The question is which biaxial strain in the (10-10) plane brings the minimum direct gap of AlAgO2 (R-3m) to 3.323 eV, with a tolerance of 0.020 eV. It is answered with r2SCAN calculations in the unnamed plane-wave code. The available settings are limited to 0, +0.8, +1.6 and +2.4 %.

The initial run is at 0 %. It gives 3.381 eV.

The first run used the setting at one end of the range. Its value was too high. Only settings on one side are left, so +1.6 % is next. It gives 3.102 eV.

Runs at 0 % and +1.6 % lie on either side of the target, so +0.8 % is tried in between, giving 3.319 eV.

This is within the tolerance, and the search ends here.